We look for the biaxial strain in the (0001) plane at which VSnSe4 (P-3m1) has a volume per atom of 22.490 Å³ (to within 0.020 Å³), using PBE+D3(BJ) in GPAW. Runs can be performed at 0, +0.75, +1.5 and +2.25 %, but not at any intermediate setting.

We start at +1.5 %, which gives 22.651 Å³. Given that stretching a crystal usually gives it more volume, we step from a result that is too high to 0 %. There we find 22.344 Å³. A linear estimate from the last two results points to about +0.71 %, so we run at +0.75 % and obtain 22.501 Å³. This lies within the tolerance, which completes the search.